## Search over biaxial strain in the (001) plane for a target volume per atom of Sr2TiRuO6 (I4/m)

Target: a volume per atom of 12.69 Å³ (within 0.02 Å³) for Sr2TiRuO6 (I4/m). The biaxial strain in the (001) plane is varied and each setting is calculated with MACE-MPA-0 in MACE. The answer is limited to the computed settings, which are -1.6, -0.8, 0, +0.8 and +1.6 %.

The first run, at 0 %, gives 12.47 Å³.

The last result is too low. As stretching a crystal usually gives it more volume, the next candidate is +1.6 %, whose run gives 12.69 Å³.

The result meets the target of 12.69 Å³ within the tolerance. The search is complete.